### Search for the biaxial strain in the (100) plane that gives SiO2 (rutile) the wanted density

For SiO2 (rutile), the biaxial strain in the (100) plane was sought at which the calculated density equals 4.321 g/cm³ within 0.009 g/cm³. All runs used PBEsol in VASP 6.6.1. Only the settings -2, -1, 0, +1 and +2 % were accessible in the calculations.

The first run, at 0 %, gives 4.228 g/cm³. It is known that stretching a crystal usually lowers its density. With the current value too low, -2 % is chosen next and yields 4.320 g/cm³. The result meets the target of 4.321 g/cm³ within the tolerance, which ends the search.